**Finding the share of Tl replaced by In that gives Tl3SbS4 (I-43m) a desired band gap**

We next determine the share of Tl replaced by In that gives Tl3SbS4 (I-43m) a band gap of 1.429 eV, within 0.040 eV, through a series of PBE calculations in ABINIT 10.8.3. Runs are available at 0, 33.3, 66.7 and 100 % and at no other settings.

A first run at 100 % returns 0.643 eV. Because the first run was already at a limit of the range and came out too low, the remaining choices all fall on one side. 66.7 % was next in line and produced 0.707 eV. Since the previous step had not gone far enough, we moved further in the same direction, to 33.3 %, which gives 0.910 eV. The direction was right, but the step was too small. A run at 0 % gives 1.424 eV. That result lies within the tolerance, and no further runs were needed. The search took four runs in total.